**The mean nearest-neighbour distance across crystals of three elements and the choice of a candidate**

In this protocol the mean nearest-neighbour distance of 12 crystals of three elements is calculated one crystal after the other with MACE-MPA-0 in MACE until one of them reaches 1.7200 Å within 0.0400 Å. The table below gives the known mean atomic mass of all candidates.

| candidate | structure | mean atomic mass (u) |
|---|---|---|
| WMo2Si6 | C222 | 60 |
| VNiSi | half-Heusler | 46 |
| HfSi2O6 | C2 | 37 |
| La5YO9 | R3 | 62 |
| Sr3ZnO4 | Cmmm | 49 |
| LuGaO3 | cubic perovskite | 59 |
| Ni8Si7Ge | Pm | 46 |
| RbClO4 | Cmcm | 31 |
| ZrTa2C3 | C2/m | 82 |
| Sr3PbO4 | Pm-3m | 67 |
| GaIn3N4 | P-43m | 59 |
| Ti2Co3Pt3 | R-3m | 107 |

Since earlier results for crystals of three elements show a larger mean nearest-neighbour distance mostly accompanying a higher mean atomic mass, this relation serves as a guide in the search.

The search starts with ZrTa2C3, whose mean nearest-neighbour distance is calculated to be 2.2427 Å. To bring the value down toward the target, a crystal with a lower mean atomic mass is chosen next: Sr3ZnO4, at 49 u, which gives 2.3906 Å. The result for Sr3ZnO4 moved away from the target, contrary to the rule of thumb, so the mean atomic mass is evidently not the only factor. The search continues nonetheless. Since the result lies above the target, we turn to a crystal with a lower mean atomic mass, namely RbClO4 at 31 u. It gives 1.7102 Å. This crystal thus meets the target within the tolerance, which concludes the search after three runs.